We sought, among 14 bismuth-doped crystals, a crystal with a change in volume per atom of 1.1 % to within 0.2 %. Candidates were calculated one after another with PET-OMat-S using UPET 0.3.1.

Earlier calculations provide the distance to the site's neighbours for all candidates, as summarised below.

| candidate | crystal structure | defect | mean distance to neighbours (Å) |
|---|---|---|---|
| HfTiN2 | P4/mmm | Bi-doped, cell of 32 atoms | 2.339 |
| Si2GeC | P3m1 | Bi-doped, cell of 36 atoms | 2.590 |
| GeSiC2 | P-4m2 | Bi-doped, cell of 32 atoms | 2.197 |
| CdCu2SiTe4 | I-42m | Bi-doped, cell of 32 atoms | 2.716 |
| Ag2HgSnTe2Se2 | Fmm2 | Bi-doped, cell of 32 atoms | 2.926 |
| La3Si2 | P4/mbm | Bi-doped, cell of 30 atoms | 2.898 |
| MnRh2O4 | spinel | Bi-doped, cell of 28 atoms | 2.240 |
| ZnSnO3 | R32 | Bi-doped, cell of 40 atoms | 2.352 |
| Mg2InAgS4 | I-42m | Bi-doped, cell of 40 atoms | 2.732 |
| CoS | NiAs type | Bi-doped, cell of 36 atoms | 2.696 |
| SnP | rock salt | Bi-doped, cell of 32 atoms | 2.865 |
| Y3ScO6 | R3 | Bi-doped, cell of 30 atoms | 2.399 |
| Ni2SiO4 | spinel | Bi-doped, cell of 28 atoms | 2.105 |
| ZrTi3O8 | Cmmm | Bi-doped, cell of 24 atoms | 2.223 |

The choice of candidates was guided by earlier results for bismuth-doped crystals, in which a larger distance to the site's neighbours mostly goes with a smaller change in volume per atom.

For Bi-doped ZrTi3O8, the first candidate, the calculation yields 5.7 %. The value lies above the target. The next candidate, Bi-doped SnP, has a larger distance to the site's neighbours of 2.865 Å and gives 1.1 %. With the tolerance met, this crystal is identified as the one sought.